The target was a Fermi velocity of 4.086 ×10⁵ m/s, within 0.100 ×10⁵ m/s. The candidates were 13 crystals of space group P-3m1 that contain tellurium. I calculated one at a time, with PBE in FLEUR. All crystal structures come from an earlier relaxation with PBEsol.

These are the known mean atomic masses of the candidates:

| candidate | mean atomic mass (u) |
|---|---|
| MnZnTe2 | 94 |
| CrFeTe2 | 91 |
| CrNiTe2 | 91 |
| MnFeTe2 | 91 |
| MnCoTe2 | 92 |
| MnCrTe2 | 91 |
| CrCoTe2 | 92 |
| PdPtTe2 | 139 |
| FeNiTe2 | 92 |
| ZnFeTe2 | 94 |
| MnPdTe2 | 104 |
| CrPtTe2 | 126 |
| MnHgTe2 | 128 |

I chose by mean atomic mass. In earlier results for crystals of space group P-3m1 that contain tellurium, crystals with a higher mean atomic mass mostly have a higher Fermi velocity.

First up was CrCoTe2. The result was 3.019 ×10⁵ m/s. The result was below the target. So I went to a higher mean atomic mass and chose MnPdTe2 (104 u). That gave 5.508 ×10⁵ m/s. The value was too high, so the next candidate needed a lower mean atomic mass. MnZnTe2 has 94 u. Its result was 4.113 ×10⁵ m/s. This one fits, so I stopped here.